This search targets a mean nearest-neighbour distance of 2.2443 Å, within 0.0007 Å, for Ba4TaGaO8 (C2/m). The variable is the strain along [100] under uniaxial stress, and PBE calculations in VASP supply each value. We restrict the runs to 0, +1.2, +2.4 and +3.6 %, and no intermediate settings are computed.

Starting at 0 %, we find 2.2301 Å.

The search now has a value that is too low. Because stretching a crystal usually moves its atoms apart, it turns to +1.2 %, and this run produces 2.2360 Å.

The two most recent runs define a straight line that meets the target at about +2.9 %. The run at +2.4 %, the nearest available setting, gives 2.2404 Å.

From the last two runs, a linear estimate gives about +3.5 %. The nearest setting we can use is +3.6 %, which yields 2.2447 Å.

With this result inside the tolerance, the search concludes.